At which biaxial strain in the (100) plane does the band gap of Sr2Ca2As2O (Cmm2) come to 1.467 eV, within 0.010 eV? We run r2SCAN calculations in VASP 6.6.1 to find out. At present the workflow accepts just the settings -2, -1, 0, +1 and +2 %.

We start at 0 % and get 1.589 eV. Since the value is too high and one point gives no direction, we make a second run at +2 %. It yields 1.653 eV. The direction is wrong, so the next run is at -2 %, on the opposite side. It yields 1.462 eV. That meets the tolerance, and the search for 1.467 eV ends here.